Search for a target electron affinity among films that contain lead

The electron affinity of 13 films that contain lead is calculated one candidate at a time, with PBE in VASP, until one comes within 0.06 eV of 4.03 eV.

The candidates and their band gaps, taken from earlier calculations, are as follows.

```
candidate        crystal structure    film  band gap (eV)
SiPbC2(11-20)                  R3m   3.4 Å           0.63
SnPb4Te4Se(100)               Imm2   4.6 Å           0.94
ZrTiPb2O6(010)                Amm2  12.0 Å           2.46
MgPb2Te2Se(110)               I4mm   9.4 Å           0.74
PbSbClO2(100)                 Cmcm   8.5 Å           1.35
PbSeO3(001)                 P2_1/m  19.2 Å           3.08
Pb6Te2SeS3(100)               C2/m  19.8 Å           0.55
SnPb4Se5(11-20)               R-3m   4.4 Å           1.38
PbTe(001)                rock salt   9.8 Å           0.89
Pb5Se2S3(100)                 Imm2   4.3 Å           1.67
Sn4PbTe5(110)               I4/mmm   9.7 Å           0.42
Pb3SeS2(110)                I4/mmm   6.1 Å           1.42
Pb3Te2S(10-10)               P-3m1   7.8 Å           0.56
```

The choice was guided by a trend found in earlier results for films that contain lead: where the band gap is larger, the electron affinity is mostly smaller.

The search begins with PbTe(001), which gives 3.72 eV. This result is too low, so a crystal with a smaller band gap is taken next: Pb6Te2SeS3(100), with 0.55 eV. It gives 4.04 eV. This crystal is therefore the one sought.